**Setting the density of TaC (rock salt) by biaxial strain in the (001) plane**

At which biaxial strain in the (001) plane does the density of TaC (rock salt) reach 14.60 g/cm³, within 0.03 g/cm³? r2SCAN calculations in the unnamed code answer this. Calculations are available only at -0.8, 0, +0.8 and +1.6 %.

Starting at 0 %, the value is 14.43 g/cm³.

It is known that stretching a crystal usually lowers its density. The value so far is too low, so the search continues with −0.8 %, which yields 14.60 g/cm³.

With 14.60 g/cm³ at −0.8 %, the target is met after two runs.